The aim is the biaxial strain in its plane at which BN (single layer) has a minimum direct gap of 5.515 eV, to within 0.010 eV. Calculations use r2SCAN in GPAW. The choice is limited to -1.5, -0.75, 0, +0.75 and +1.5 %, since calculations are possible at these settings and at no others.

First, 0 %: the run gives 5.400 eV.
Since the result is too low and a single run says nothing about direction, −1.5 % is tried next. The result is 5.522 eV.
This is within the tolerance. The search is complete after two runs.